The question is which of 10 crystals of space group Pm reaches a band gap of 0.8 eV to within 0.1 eV. Candidates are calculated one after another with PBE+D3(BJ) in CP2K 2026.2. Before these calculations, all structures were relaxed with PBE.

Already available for all candidates is the mean atomic mass, tabulated below.

| candidate | mean atomic mass (u) |
|---|---|
| AlGaIn2Sb4 | 101.7 |
| Ga2In2SbAs3 | 89.5 |
| Mg2Zn3CdO6 | 37.8 |
| MgZnO2 | 30.4 |
| Ga2In2SbP3 | 73.0 |
| Ga2In2SbN3 | 66.6 |
| Ga2In2SeS3 | 68.0 |
| In4Sb2AsP | 101.1 |
| GaAl3N4 | 25.8 |
| Li6AsPO8 | 17.2 |

The choice is guided by earlier results for crystals of space group Pm: in most of them, a higher mean atomic mass is accompanied by a smaller band gap.

The search starts with Ga2In2SbN3, which gives 0.0 eV.

Below target. Next: MgZnO2, lower mean atomic mass (30.4 u). Result: 2.2 eV.

The result exceeds the target. The next candidate therefore has a higher mean atomic mass: Mg2Zn3CdO6 (37.8 u), which gives 1.2 eV.

After three runs, the search was stopped. The selection rule, applied to the data collected, places the required mean atomic mass between 37.8 u and 66.6 u. No untried candidate lies within these bounds. Nearest result: Mg2Zn3CdO6, with 1.2 eV.